Finding a target Young's modulus among crystals of space group P2_1/c

Which of 13 crystals of space group P2_1/c has a Young's modulus of 109.5 GPa, within 5.0 GPa? The Young's modulus is calculated with PBEsol in the unnamed code, one candidate at a time.

The following table lists the volume per atom of the candidates. All values come from earlier calculations.

```
candidate  volume per atom (Å³)
PdIrGe2                   15.57
CdP4                      20.07
RbCOF3                    15.80
BeCuN                      9.93
Ca2GeO4                   14.13
HfSe2                     22.34
ZrSe2                     22.69
HfS2                      19.49
GeSnO4                     9.88
CaBeO4                     9.28
CaMgO4                    11.03
ZnP4                      17.75
SrSnS2                    25.44
```

Earlier results for crystals of space group P2_1/c show that those with a larger volume per atom mostly have a lower Young's modulus. This guides the choice of candidate.

ZrSe2 is calculated first. It gives 70.9 GPa. This lies below the target. We therefore try HfS2, whose volume per atom is smaller, at 19.49 Å³. Its result is 109.5 GPa. This is the crystal that was looked for. The search took two runs.